In this exercise, the biaxial strain in the (0001) plane is varied until the mean nearest-neighbour distance of WMoTe2S2 (P-6m2) lies within 0.0010 Å of 2.6275 Å. The mean nearest-neighbour distance is calculated with rVV10 in VASP 6.6.1. Keep in mind that calculations are possible at -1.6, -0.8, 0, +0.8 and +1.6 % only.

The search begins at 0 %, which gives 2.6160 Å. So far the result is too low, and it is known that stretching a crystal usually moves its atoms apart. The search therefore continues with +0.8 % and obtains 2.6210 Å. The last two runs, joined by a straight line, point to about +1.84 %. At +1.6 %, the nearest setting available, the result is 2.6269 Å. This result lies within the tolerance, and the search ends here.